At which biaxial strain in the (0001) plane does the volume per atom of Mo4Te3Se4S (P3m1) come to 21.835 Å³, within 0.060 Å³? PET-OMat-S+D3(BJ) calculations in UPET were used to find out. The available runs covered 0, +1, +2 and +3 %, and nothing in between or beyond.

The search started at 0 %, which gave 21.005 Å³.

Because stretching a crystal usually gives it more volume, and because the value so far was too low, the search continued with +2 %. This run gave 21.631 Å³.

The last two runs, joined by a straight line, indicated about +2.7 %. At +3 %, the closest available, the result was 21.948 Å³.

Between the neighbouring settings +2 % and +3 % the result crossed 21.835 Å³, but no available setting came within the tolerance. The best result was 21.948 Å³, from +3 %. A linear estimate placed the crossing near +2.6 %.